Our target is a density of 3.34 g/cm³, with a tolerance of 0.08 g/cm³, somewhere among 9 crystals that contain fluorine. We calculate the candidates one by one with LDA in the unnamed plane-wave code.

The table below lists the mean atomic mass of each candidate, which is already known.

| candidate | structure | mean atomic mass (u) |
|---|---|---|
| Y2CF2 | P-3m1 | 45.6 |
| NaF | rock salt | 21.0 |
| CaF2 | fluorite | 26.0 |
| MgF2 | Pa-3 | 20.8 |
| RbCdCO3F | P-6m2 | 39.6 |
| CdF2 | fluorite | 50.1 |
| K2TiF6 | P-3m1 | 26.7 |
| KMgF3 | cubic perovskite | 24.1 |
| Ba2F | R-3m | 97.9 |

To choose the next candidate, the workflow relies on earlier results for crystals that contain fluorine: in these, a higher mean atomic mass mostly comes with a higher density.

The first candidate is NaF, and its density comes out as 3.06 g/cm³.

The target lies above this result, so the search continues with K2TiF6, which has a higher mean atomic mass of 26.7 u. It yields 3.37 g/cm³.

Its result is within the tolerance, so the search stops here with this crystal as the answer.